## LiSnNO (Pca2_1): control of the formation energy by variation of the share of Sn replaced by Ge

For LiSnNO (Pca2_1), the share of Sn replaced by Ge is sought at which a formation energy of −1.037 eV/atom is obtained, with a tolerance of 0.010 eV/atom. All runs were carried out with PBEsol in VASP 6.6.1. The settings accessible to the calculations are restricted to 0, 25, 50, 75 and 100 %.

At 100 %, a value of −1.290 eV/atom is obtained. A value that was too low was obtained at the extreme setting used first, so that only one side of the range was left to be searched. The calculation with 75 % gave −1.214 eV/atom. A linear estimate from the last two runs places the target at about 17 %. The calculation is therefore performed at 25 %, the closest available setting, and yields −1.073 eV/atom. The previous step went in the right direction but not far enough. The next calculation is therefore performed further on, at 0 %, and gives −1.007 eV/atom. The target of −1.037 eV/atom lies between the results for 0 % and 25 %, which are neighbouring settings, but neither result is within the tolerance. The closest is 0 %, with −1.007 eV/atom. Linear interpolation between the two results reaches the target at about 11 %.